The lattice parameter a of Se (Pm-3m) should come to 2.650 Å, within 0.010 Å. Runs with PBEsol+D3(BJ) in GPAW search for the share of Se replaced by S that gives it. We can run at 0, 25, 50, 75 and 100 % only.

First run at 0 %: 2.754 Å. Because the first run already sits at the end of the available range and its result is too high, the search continues on the one remaining side with 25 %, which yields 2.700 Å. A straight line through the last two runs reaches the target at about 48 %. The nearest available setting, 50 %, gives 2.644 Å. That is close enough to the target of 2.650 Å, and the search stops after three runs.

The table lists every run from this page in the order it was made.

```
share replaced (%)  a (Å)
0                   2.754
25                  2.700
50                  2.644
```